Among 14 crystals that contain tin, the aim was to find one with a mean nearest-neighbour distance of 1.763 Å within 0.040 Å. The mean nearest-neighbour distance was calculated for one candidate at a time with SevenNet-0 in SevenNet 0.13.0.

The following table gives the mean atomic mass of each candidate, which was available beforehand.

\begin{tabular}{lr}
\hline
candidate & mean atomic mass (u) \\
\hline
Zn3Pt10Sn3 (Amm2) & 156.4 \\
SrCaNi8Sn4 (I422) & 76.6 \\
Si3Ge2Sn2C3 (R3m) & 50.3 \\
In4Ni3Sn (P4mm) & 94.3 \\
Si2GeSnO8 (P2/m) & 31.3 \\
BaHf2SnO6 (Pmm2) & 70.9 \\
Si3SnO8 (Immm) & 27.6 \\
ZrHfSn2O6 (P4mm) & 60.3 \\
SnSiO4 (Pc) & 35.1 \\
SiSn3 (I-42d) & 96.1 \\
GeSnS2O2 (Cmmm) & 47.9 \\
Ba3Nb2SnO9 (P-3m1) & 57.4 \\
Ge3SnS4 (Cmmm) & 58.1 \\
CuAu2Sn (Heusler) & 144.0 \\
\hline
\end{tabular}

Among crystals that contain tin, earlier results showed that the mean nearest-neighbour distance was mostly larger where the mean atomic mass was higher, and candidates were chosen accordingly. The initial candidate, In4Ni3Sn, gave a mean nearest-neighbour distance of 2.781 Å. The value was above the target. A crystal with a lower mean atomic mass, Si2GeSnO8 at 31.3 u, was calculated next and yielded 1.840 Å. The next candidate, Si3SnO8, was chosen for its lower mean atomic mass of 27.6 u, because the previous value was too high. It gave 1.800 Å. This matched the target of 1.763 Å within the tolerance, so this crystal was the one being looked for.